At which biaxial strain in the (0001) plane would the maximum zone-centre phonon frequency without LO shift of TlBiS2 (R-3m) come to 229.1 cm⁻¹, within 0.5 cm⁻¹? We answered this with PBE runs in VASP. The search was limited to the settings for which runs were possible, namely -0.75, 0, +0.75 and +1.5 %.

Starting at 0 %, we obtained 231.8 cm⁻¹. The value was above the target, and the direction was not yet known, so we tried +1.5 % next. This gave 225.7 cm⁻¹.

Following a straight line through the previous two runs to about +0.66 %, we ran at the nearest setting, +0.75 %, and obtained 228.8 cm⁻¹. The value was within the tolerance, which ended the search.